## How I picked one of the crystals that contain magnesium for its minimum optical phonon frequency

Here the goal is a minimum optical phonon frequency of 216 cm⁻¹, to within 8 cm⁻¹, among 11 crystals that contain magnesium. I did the calculations one by one with WC in SIESTA.

I collected the volume per atom of the candidates from earlier calculations in this table:

| candidate | structure | volume per atom (Å³) |
|---|---|---|
| Mg2HgTe2Se | P3m1 | 31.90 |
| MgHgPb2As4 | I-4 | 30.07 |
| Mg5Cd3Se8 | P222 | 27.04 |
| MgZn2Se3 | I-4m2 | 24.16 |
| MgC2 | I4/mmm | 12.00 |
| MgB2 | P6/mmm | 9.68 |
| MgZnO2 | R3m | 11.96 |
| MgF2 | rutile | 11.14 |
| MgGa2P2 | R-3m | 19.50 |
| Na2MgSn | P6_3/mmc | 27.65 |
| MgO2 | Pa-3 | 9.62 |

Among crystals that contain magnesium, a larger volume per atom has mostly gone with a lower minimum optical phonon frequency in earlier results. I relied on that when picking candidates.

The first run, on Mg2HgTe2Se, gives 24 cm⁻¹. The value is too low, so MgGa2P2 is tried next for its smaller volume per atom of 19.50 Å³. It gives 86 cm⁻¹. That is too low. The next candidate has a smaller volume per atom. It is MgO2, at 9.62 Å³, and it gives 215 cm⁻¹. So this crystal is the answer, after three runs.